The search covers 13 crystals of space group Pm. Target: an effective electron mass of 0.330 mₑ, within 0.040 mₑ. Each run is one RPBE calculation in SIESTA 5.4.2 for one candidate. The crystal structures were relaxed beforehand with PBEsol.

We already know the band gap of every candidate from earlier calculations. Here they are.

| candidate | band gap (eV) |
|---|---|
| AlInAsP | 1.381 |
| ScAl2GaO6 | 3.528 |
| Hf3Si2GeN8 | 2.133 |
| Al4Ga4Sb3As5 | 0.405 |
| Al6Sb3As2P | 0.704 |
| Mg6ScAl2GaO12 | 3.345 |
| Al2GaBiO6 | 2.372 |
| ZrHfTi2O8 | 3.345 |
| Si2GeSn3N8 | 1.429 |
| YAl2GaO6 | 2.278 |
| Sc3BN4 | 0.734 |
| Zr3Si2GeN8 | 1.746 |
| La2LuScO6 | 3.756 |

For crystals of space group Pm, a larger band gap mostly means a larger effective electron mass. We use this to choose the next candidate.

The search begins with La2LuScO6, which gives 0.704 mₑ. The result is above the target. Next: a crystal with a smaller band gap, namely Mg6ScAl2GaO12 (3.345 eV). Result: 0.353 mₑ. This is the crystal we wanted. It took two runs.